PBE calculations in CP2K 2026.2 are used to find the pressure that gives MoB2 (P6_3/mmc) a lattice parameter a of 2.980 Å. A result within 0.005 Å counts as a match. Runs are available only at 0, 4, 8 and 16 GPa.

First run: 2.966 Å at 16 GPa. The last result was too low. The choice of the next setting follows from the fact that pressure usually shortens the lattice parameters. That setting is 4 GPa. It yields 3.005 Å. A straight line through the last two runs reaches the target at about 11.7 GPa. The nearest available setting is 8 GPa. It gives 2.992 Å. The search ends without a match. The target of 2.980 Å falls between the results for the neighbouring settings 8 GPa and 16 GPa. Neither result is within the tolerance. The best is 8 GPa, with 2.992 Å. A straight line between them would reach the target at about 11.7 GPa.